Using PBEsol in GPAW, the surface energy is calculated for one candidate after another, in order to find which of 8 films with (311) faces reaches 3.01 J/m² within 0.05 J/m². The values of mean nearest-neighbour distance from earlier calculations are collected in the following table.

```
candidate   crystal structure    film  mean nearest-neighbour distance (Å)
AuGe2(311)           fluorite   3.7 Å                                2.435
Pt(311)                   fcc   4.7 Å                                2.504
Rh(311)                   fcc   3.4 Å                                2.545
Nb(311)                   bcc   4.5 Å                                2.616
Cu(311)                   fcc   9.7 Å                                2.475
NiCu2(311)           fluorite  11.4 Å                                2.317
Mo(311)                   bcc   6.6 Å                                2.565
Ta(311)                   bcc   6.4 Å                                2.688
```

Since earlier results for films with (311) faces show that a larger mean nearest-neighbour distance mostly accompanies a higher surface energy, this relation serves as a guide in choosing among the candidates. For NiCu2(311), the first candidate, the calculation gives 1.81 J/m². Since the value is too low, a candidate with a larger mean nearest-neighbour distance is chosen, namely Cu(311) (2.475 Å). The calculation gives 1.89 J/m². The value is too low. Taking Nb(311) next, whose mean nearest-neighbour distance is 2.616 Å and thus larger, gives 2.69 J/m². The last two results suggest, by a linear estimate, a mean nearest-neighbour distance of about 2.672 Å. Ta(311) is closest among those left, at 2.688 Å. It yields 3.02 J/m². This lies within the tolerance, and the crystal is accordingly the one sought.